Finding the biaxial strain in the (100) plane that gives GaPb2SbO6 (P4/mmm) the wanted mean nearest-neighbour distance

Using PET-OMAD-S in UPET, we look for the biaxial strain in the (100) plane at which the mean nearest-neighbour distance of GaPb2SbO6 (P4/mmm) equals 2.097 Å to within 0.001 Å. Keep in mind that calculations are available only at -2, -1, 0, +1 and +2 %, so the answer has to be one of these settings.

At 0 %, the first calculation yields 2.109 Å.

So far the result is too high. Recall that stretching a crystal usually moves its atoms apart. Following that, we try -1 % next and obtain 2.097 Å. The run at -1 % gives 2.097 Å and meets the target of 2.097 Å, after two runs.